Among 11 crystals that contain gallium, one with a band gap of 4.25 eV is sought. The tolerance is 0.10 eV. Calculations run one by one with SIESTA 5.4.2 and PBEsol.

The following table shows the volume per atom for each candidate. The values come from earlier calculations.

```
candidate            volume per atom (Å³)
Ga3SbAsP (P3m1)                    24.104
Ga2In3As2P3 (Cm)                   24.733
ScAl2GaO6 (R3)                      9.668
Ga3AgAs2Te2 (P-4m2)                26.886
GaBP2 (P-4m2)                      15.721
Ta2GaC (P6_3/mmc)                  14.041
MgGa2SnN4 (Pm)                     12.860
Y6ScGaN8 (R-3m)                    13.360
GaMo3 (Pm-3n)                      14.919
GaAl3N4 (P-4m2)                    10.784
Li3GaO3 (R32)                      13.655
```

Among crystals that contain gallium, a larger volume per atom mostly goes with a smaller band gap. This rule comes from earlier results. It is used to pick the next candidate. The calculation for Y6ScGaN8 comes first. Its band gap is 0.21 eV. This is below the target. The next candidate should have a smaller volume per atom. The choice is ScAl2GaO6 (9.668 Å³), which gives 4.25 eV. This is the crystal sought. The search stops after two runs.